For CsPbBrCl2 (P4/mmm), which share of Cl replaced by I gives a volume per atom of 43.4 Å³? A result within 0.4 Å³ counts. We find out with PBEsol in Quantum ESPRESSO 7.5. Keep the available settings in mind. They are 0, 25, 50, 75 and 100 %, and nothing in between.

First run: at 50 %, we get 41.4 Å³. The result is too low. To see which way to go, we need a second run. At 25 % we get 39.2 Å³. From the last two runs, a linear estimate puts the target at about 73 %. We take 75 %, the closest available. It gives 43.6 Å³. Good, that is within the tolerance. No more runs are needed.